The question here is which of 13 crystals that contain aluminium has a band gap of 1.37 eV, within 0.20 eV. We calculate the band gap for one candidate at a time, using rMS-RPBEl in VASP 6.6.1.

We start from results that are already available. Earlier calculations give the following values of mean nearest-neighbour distance for the candidates.

| candidate | mean nearest-neighbour distance (Å) |
|---|---|
| AlAgSe2 (I-42d) | 2.48 |
| TiAlCu2 (P4/mmm) | 2.58 |
| AlIrO4 (I4_1md) | 1.90 |
| AlN (wurtzite) | 1.90 |
| Al4Ni3Ru (P4/mmm) | 2.51 |
| Zr3Al3NiCu2 (P-62m) | 2.58 |
| TiAlPt2 (P4/mmm) | 2.68 |
| Al3AgAs2Se2 (P-4m2) | 2.48 |
| AlBN2 (P3m1) | 1.65 |
| AlAgSeS (I2_12_12_1) | 2.39 |
| AlAgS2 (I-42d) | 2.35 |
| Al2Cu (I4/mcm) | 2.53 |
| Al2Ag2SeS3 (C2) | 2.37 |

In crystals that contain aluminium, as earlier results show, the band gap mostly decreases as the mean nearest-neighbour distance becomes larger. This served as our guide in the search.

The search begins with Al2Ag2SeS3. Its band gap is 2.09 eV. The result is above the target. We therefore pick Al2Cu, whose mean nearest-neighbour distance is larger at 2.53 Å, and obtain 0.00 eV. The next candidate is chosen with a straight line through the last two results, which meets the target at a mean nearest-neighbour distance of about 2.43 Å. This is closest to AlAgSeS (2.39 Å), which gives 1.87 eV. To bring the value down, we take AlAgSe2, which has a larger mean nearest-neighbour distance (2.48 Å). This gives 1.52 eV. This is the crystal we were looking for, so the search ends here.